For WO3 (P4/nmm), the biaxial strain in the (110) plane is varied until the mean nearest-neighbour distance reaches 1.818 Å within 0.001 Å. Each run is a PBE calculation in ABINIT. The data set covers -3, -2, -1 and 0 % and no intermediate settings.

Starting at 0 % gives a value of 1.829 Å. The value so far is too high. Since stretching a crystal usually moves its atoms apart, the next run uses -1 %, which gives 1.826 Å. Following a straight line through the last two points, the target should be reached near -3.7 %. At -3 %, the closest available setting, the result is 1.818 Å. Since this lies within the tolerance of the target, no further runs are needed.